I looked for a crystal among 13 crystals of space group I-4m2 with a band gap of 2.273 eV, give or take 0.080 eV. Each candidate was calculated in turn with PBE in GPAW.

The candidates, with their known mean atomic mass:

| candidate | mean atomic mass (u) |
|---|---|
| Ga3As2P | 65 |
| Al3As2P | 44 |
| HfPdRuSi2 | 88 |
| CaMgNF | 24 |
| KMg2AsS | 39 |
| MgZn2Se2S | 58 |
| SrCoNiAs2 | 71 |
| Ge2Sn3C | 86 |
| In3As2P | 88 |
| HfVCoSi2 | 69 |
| NbMoO4 | 42 |
| Hf2SiPbO8 | 60 |
| TaSi2AsO8 | 37 |

For crystals of space group I-4m2, earlier results point to a pattern: a higher mean atomic mass usually comes with a smaller band gap. That is what I went by here.

I began with HfVCoSi2 and got 0.000 eV. To bring the value up I chose TaSi2AsO8, with a lower mean atomic mass (37 u). It gives 2.227 eV. This crystal is the match, and the search is finished after two runs.